For BaClF (P4/nmm), the pressure is varied until the minimum direct gap reaches 4.994 eV within 0.010 eV. Each run is a PBEsol calculation in FLEUR MaX-R8.1. No values are stored for settings other than 0, 1.5, 3 and 6 GPa.

The search opens with a run at 0 GPa, which gives 5.222 eV. Starting from an end of the range produced a value that was too high, so all remaining candidates lie on one side. Next in line is 3 GPa, with a result of 5.104 eV. Drawing a straight line through the last two results puts the target near 5.8 GPa. The closest setting on offer, 6 GPa, gives 4.987 eV. Since this lies within the tolerance of the target, no further runs are needed.